Calculations with HSE06 in the unnamed plane-wave code are used to find which of 12 crystals of three elements has a minimum direct gap of 4.4 eV to within 0.2 eV, treating one candidate at a time. Structural relaxation had been performed separately, with PBEsol, before the values reported here were computed. The table below gives the known mean atomic mass of every candidate.

<table>
<tr><th>candidate</th><th>mean atomic mass (u)</th></tr>
<tr><td>Ni2SbBr (P-4m2)</td><td>80</td></tr>
<tr><td>Al5GaN6 (P3m1)</td><td>24</td></tr>
<tr><td>Ge3PbO8 (Cmmm)</td><td>46</td></tr>
<tr><td>LaAl3O6 (P3m1)</td><td>32</td></tr>
<tr><td>GeSn2N4 (Pm)</td><td>52</td></tr>
<tr><td>MnGa2O4 (spinel)</td><td>37</td></tr>
<tr><td>Ni2AsBr (P-4m2)</td><td>68</td></tr>
<tr><td>Ca2In2O5 (Ima2)</td><td>43</td></tr>
<tr><td>Ni2PBr (P-4m2)</td><td>57</td></tr>
<tr><td>LaTaO4 (P2_1)</td><td>64</td></tr>
<tr><td>K4PI (R-3m)</td><td>52</td></tr>
<tr><td>Si2GeO6 (C2)</td><td>25</td></tr>
</table>

Among crystals of three elements, earlier results indicate that a higher mean atomic mass mostly goes with a smaller minimum direct gap. The search uses this as a guide.

For Ni2SbBr, the first candidate, the result is 1.1 eV. As the value is too low, a candidate with a lower mean atomic mass is selected, namely GeSn2N4, with 52 u. Its result is 1.8 eV. This is below the target, so a crystal with a lower mean atomic mass is taken next. The choice is LaAl3O6, whose mean atomic mass is 32 u, and it gives 3.9 eV. From the last two results, a straight line gives a mean atomic mass of about 27 u as the estimate for the target. The candidate closest to it among those remaining is Si2GeO6 (25 u), for which the calculation gives 6.9 eV. After four runs, the search ends without a crystal at the target of 4.4 eV. The results obtained and the search rule place the expected mean atomic mass between 25 u and 32 u, but no candidate that remains untested lies in that range. The nearest value was recorded for LaAl3O6, at 3.9 eV.